Calculations with HSE06@PBE in GPAW 26.7.0 were used to determine at which biaxial strain in the (001) plane the band gap of HfO2 (P2_1/c) came to 5.93 eV, within 0.01 eV. The crystal structures had been relaxed with r2SCAN before these calculations were made. The calculations were restricted to the settings -2.25, -1.5, -0.75 and 0 %, and no other values were accessible.

A first run was made at 0 % and gave 5.90 eV. At the outermost setting the value was too low. This left the settings on one side only, and of these −1.5 % was taken next. It gave 5.97 eV.

A straight line through the last two runs reached the target at about −0.64 %. The nearest available setting was −0.75 %, which gave 5.93 eV. That value was close enough to 5.93 eV, and no further runs were made. In total the search took three runs.